### Share of In replaced by Pb needed for a chosen maximum zone-centre vibration frequency in InFe (P6/mmm)

We look for the share of In replaced by Pb at which InFe (P6/mmm) has a maximum zone-centre vibration frequency of 219 cm⁻¹. A deviation of up to 6 cm⁻¹ is accepted. Each run is a PET-OMat-S calculation with UPET. Runs can be done at 0, 16.7, 50, 83.3 and 100 % and nowhere else. Any answer has to come from one of these settings.

Starting point: 16.7 %. This gives 253 cm⁻¹. We are above the target. With one point the direction is unclear, so the next run is at 83.3 %. It yields 204 cm⁻¹.

The last two runs suggest, by a straight line, a setting of about 63 %. The closest we can use is 50 %. It gives 232 cm⁻¹. None of the available settings hits the target of 219 cm⁻¹. It sits between the results for the adjacent settings 50 % and 83.3 %. Both are outside the tolerance. Of the two, 50 % is closer, with 232 cm⁻¹. Linear interpolation reaches the target at about 65 %.